Calculations with PET-OMAD-S in UPET are used to identify the strain along [0001] under uniaxial stress that brings the volume per atom of Na2TaNbO6 (R3) to 11.885 Å³, within 0.005 Å³. Only the settings -0.5, 0, +0.5 and +1 % are accessible to calculation.

The first run, at 0 %, gives 11.917 Å³. The result so far is too high. The relation that stretching a crystal usually gives it more volume determines the side on which the search continues, and the calculation at −0.5 % yields 11.888 Å³. This result meets the target of 11.885 Å³: at −0.5 %, the value is 11.888 Å³. The search required two runs in total.